To see where the minimum direct gap of SiO2 (P6_422) comes to 7.653 eV within 0.005 eV, I varied the biaxial strain in the (0001) plane and calculated each case with HSE06@PBE in GPAW. All structures had been relaxed with PBEsol first, and I used them as they were. Any run I do has to be at one of -1.6, -0.8, 0, +0.8 and +1.6 %, as no other settings are possible.

I began with 0 %, which gave 7.639 eV. Since the value was too low and one run says nothing about the direction, I checked +1.6 % too and found 7.677 eV.

A linear estimate from the two latest runs gives about +0.59 %. The nearest available setting is +0.8 %, and there the result was 7.662 eV. I ended without a setting that works. 0 % and +0.8 % are adjacent settings whose results bracket 7.653 eV, yet both miss the tolerance. +0.8 % comes closest at 7.662 eV, and interpolating linearly puts the target near +0.49 %.

Below are all the runs I just described, in the order I made them.

| strain (%) | minimum direct gap (eV) |
|---|---|
| 0 | 7.639 |
| 1.6 | 7.677 |
| 0.8 | 7.662 |